The task is to find a share of Ge replaced by Sn for SiGe3S8 (C2). At that share of Ge replaced by Sn, the volume per atom should be 24.6 Å³, within 0.2 Å³. Calculations with PET-OMat-S in UPET answer this. The settings at which a calculation may be performed are restricted to 0, 33.3, 66.7 and 100 %.

A first calculation at 66.7 % gives 27.0 Å³.

Too high so far. One point cannot show the trend. The next run is at 33.3 %, and it gives 25.7 Å³.

Draw a straight line through the last two results. It meets the target near 5 %. The closest setting is 0 %, which gives 24.6 Å³.

This result is within the tolerance. In total the search used three runs.